### Adjusting the pressure to set the volume per atom of C (P6_3/mmc)

This section asks which pressure gives C (P6_3/mmc) a volume per atom of 5.571 Å³, within 0.005 Å³. Each run is an LDA calculation in SIESTA. The choice is restricted to the settings 0, 2, 4, 6 and 8 GPa, since runs are possible at these values only.

Our first run is at 0 GPa and gives 5.639 Å³. It is well established that pressure lowers the volume per atom. With the current value too high, the sensible next choice is 2 GPa, and it yields 5.614 Å³.

From a linear estimate based on the last two runs, the target lies at about 5.4 GPa. Running at 6 GPa, the nearest available setting, yields 5.568 Å³. With the result inside the tolerance around the target of 5.571 Å³, the search is complete.